The aim is to determine the biaxial strain in the (001) plane for which Zr5Hf2CN6 (Cm) attains an in-plane stress of -11.21 GPa, within a tolerance of 1.00 GPa. The calculations are carried out in UPET 0.3.1 with PET-OMat-S. Calculations are available only at the following settings: -2.4, -1.2, +1.2 and +2.4 %.

The initial setting is -1.2 %, and the corresponding result is -5.45 GPa.

So far the result is too high. It is known that more stretching needs more tensile stress. The search therefore moves to -2.4 %, which yields -11.57 GPa.

The deviation from the target is within the tolerance, and the search stops here.

By interpolation between the results, the setting for exactly -11.21 GPa is estimated at about -2.33 %.